Minimum direct gap of V2ZnO6 (C2/m) as a function of biaxial strain in the (010) plane

The question addressed here is at which biaxial strain in the (010) plane the minimum direct gap of V2ZnO6 (C2/m) comes to 2.575 eV, allowing a deviation of 0.010 eV. Calculations with MS1, run in VASP, are used to answer it. The geometries come from an earlier relaxation with r2SCAN and were kept as they were for the present calculations. Runs can be carried out at -3, -1.5, 0, +1.5 and +3 % and at no other settings.

At −1.5 %, the starting point, the calculation yields 2.443 eV.

This is too low, and a single run does not show which way to move, so a second run is made at 0 %, which gives 2.503 eV.

According to a linear estimate based on the last two runs, the target is reached at about +1.8 %. The nearest available setting is +1.5 %, where the result is 2.568 eV.

That result lies close enough to the target of 2.575 eV, and no further runs were needed.